### Screening crystals of space group Pnnm by density

We are looking among 10 crystals of space group Pnnm for one with a density of 5.5 g/cm³, give or take 0.2 g/cm³. Candidates are calculated one by one with r2SCAN in the unnamed code. We already have the mean atomic mass for all candidates, as shown in the table.

| candidate | mean atomic mass (u) |
|---|---|
| OsP2 | 84 |
| TiMoN2 | 43 |
| SiN | 21 |
| NiSb2 | 101 |
| FeS2 | 40 |
| InSe | 97 |
| Ag2B | 76 |
| Zr2CN | 52 |
| Mo2C | 68 |
| GaSe | 74 |

Within crystals of space group Pnnm, the density is mostly higher when the mean atomic mass is higher, based on earlier results. We lean on that here.

For the first candidate, Mo2C, the density is 9.1 g/cm³.

The result is above target, so a lower mean atomic mass is called for. SiN has 21 u and comes out at 2.8 g/cm³.

Linear estimate from the last two results: a mean atomic mass of about 41 u. Among the candidates left, FeS2 is closest (40 u) and gives 4.9 g/cm³.

A straight line through the last two results puts the target at a mean atomic mass of about 45 u. Of the crystals left, TiMoN2 comes nearest, at 43 u, and it gives 7.3 g/cm³.

Closing note on this search. The results so far, read together with the guiding rule, put the mean atomic mass of the wanted crystal between 40 u and 43 u. Among the candidates not yet tried, none has a mean atomic mass in that range. Nearest so far: 4.9 g/cm³, for FeS2.